**Finding the biaxial strain in the (10-10) plane at which MoSiC2 (P6_3mc) reaches the wanted volume per atom**

I wanted to find the biaxial strain in the (10-10) plane at which MoSiC2 (P6_3mc) has a volume per atom of 11.74 Å³ (tolerance 0.02 Å³), so I ran UPET with PET-OMat-S at several settings. I can't choose the setting freely. The runs can be done at -1, 0, +1 and +2 % and at no other values.

My first run, at -1 %, gave 11.49 Å³. The value so far was too low. Since stretching a crystal usually gives it more volume, I knew which side to go to, and the next run at 0 % gave 11.61 Å³. Following a straight line through the last two results, I expected the target near +1.1 %. So I tried +1 %, the nearest setting, and got 11.75 Å³. That falls within the tolerance, so I did not need further runs. It took three runs in all.